For GaP (zinc blende), the share of P replaced by N was sought at which the lattice parameter a equalled 4.5220 Å to within 0.0500 Å. The runs used r2SCAN+D4 in VASP 6.6.1. The set of settings at which runs could be made was restricted to 0, 25, 50, 75 and 100 %.

The search began at 0 %, which gave 5.4307 Å. A value that was too high came from the first run, which had used the setting at the end of the range. The search therefore continued with 50 % on the only side left, and this run gave 4.9672 Å. Following a straight line through the last two points, the target was expected at about 98 %. The next run, at 100 %, gave 4.4925 Å. This value was accepted as within the tolerance, which ended the search.